To find the pressure that brings the density of Al3InAs2P2 (Pmm2) to 3.76 g/cm³ (within 0.01 g/cm³), I ran a series of GFN1-xTB calculations in tblite. Runs are only possible at 0, 0.5, 1 and 1.5 GPa, so I'll stick to those.

My first run was at 0 GPa, which gives 3.73 g/cm³.

So far the value is too low. We know that pressure raises the density, so the next setting I tried was 0.5 GPa. It gave 3.76 g/cm³.

Since this is within the tolerance, I ended the search here.